**Searching crystals that contain potassium for a crystal with the band gap I need**

The search covers 8 crystals that contain potassium, looking for a band gap of 1.289 eV within 0.300 eV, and each candidate is calculated individually with HSE06@PBE in GPAW 26.7.0. These calculations start from structures that had already been relaxed with PBEsol.

The table below gives the mean atomic mass of each candidate, which is already available.

| candidate | mean atomic mass (u) |
|---|---|
| K2SnO3 (Pnma) | 41 |
| CsKSiF6 (F-43m) | 35 |
| K2MgO2 (Immm) | 27 |
| K2HfF6 (C2/c) | 41 |
| KHgSe (C2/m) | 106 |
| KNa2Sb (Heusler) | 52 |
| K2MgH4 (I4/mmm) | 15 |
| K2PtBr6 (P4/mnc) | 84 |

In earlier results for crystals that contain potassium, those with a higher mean atomic mass have mostly had a smaller band gap, and this guides the choice here. First up is K2PtBr6, with a result of 2.382 eV. That is too high, so the next candidate should have a mean atomic mass that is higher: KHgSe, with 106 u. It gives 1.257 eV. This is the one we were after, which ends the search after two runs.